We look among 16 crystals that contain silicon for one with a transverse speed of sound of 4.17 km/s, within 0.10 km/s. Each candidate is calculated separately with PBEsol in Quantum ESPRESSO 7.5. Below is the mean atomic mass of each candidate, known before the search starts.

| candidate | structure | mean atomic mass (u) |
|---|---|---|
| Mo6SiGe | Pm-3 | 85 |
| Sr2Si | Pnma | 68 |
| SiSn3O8 | Immm | 43 |
| BaSr2Al3Si3H3 | R3 | 40 |
| RuWSi | half-Heusler | 104 |
| WSi2 | P6_222 | 80 |
| SiO2 | Pa-3 | 20 |
| PdSiGe | I-4m2 | 69 |
| SiGe | wurtzite | 50 |
| SiGe | zinc blende | 50 |
| SiGeSn2 | P-4m2 | 85 |
| HfSiGe4N8 | R3m | 44 |
| LaYSi2O7 | C2 | 36 |
| MgSiAs2 | Pna2_1 | 51 |
| HfSi2GeO8 | C222 | 36 |
| TiSiO4 | I-4m2 | 23 |

In earlier work on crystals that contain silicon, crystals with a higher mean atomic mass mostly had a lower transverse speed of sound. We rely on this trend, within crystals that contain silicon, to pick the next candidate.

1. We start with WSi2 and obtain 3.99 km/s.
2. As the value falls short of the target, the next candidate is chosen with a lower mean atomic mass. This is PdSiGe (69 u), which yields 1.24 km/s.
3. Here the trend breaks down: PdSiGe ends up further from the target. We keep in mind that the mean atomic mass is only a rough guide and continue. With the value too low, the next choice is SiO2, which has a lower mean atomic mass of 20 u and gives 7.07 km/s.
4. A linear estimate from the last two points suggests a mean atomic mass near 44 u. The closest remaining candidate is HfSiGe4N8, at 44 u, which gives 4.14 km/s.

This crystal matches the target of 4.17 km/s, and the search ends after four runs.